## Volume per atom of SrTiO3 (cubic perovskite) as a function of strain along [111] under uniaxial stress

For SrTiO3 (cubic perovskite), the volume per atom depends on strain along [111] under uniaxial stress. Which value gives 11.83 Å³, within 0.01 Å³? PBEsol calculations in VASP decide. The choice of settings is fixed. Calculations can be done at 0, +0.8, +1.6 and +2.4 %, and at no other values.

The first run, at +1.6 %, gives 11.92 Å³.
Our value is too high. Because stretching a crystal usually gives it more volume, the search moves toward +0.8 %. That run gives 11.87 Å³.
By a straight line through the last two points, the target lies at about +0.16 %. The run at 0 %, the nearest setting, gives 11.83 Å³.
Close enough. The target of 11.83 Å³ is reached, and the search ends after three runs.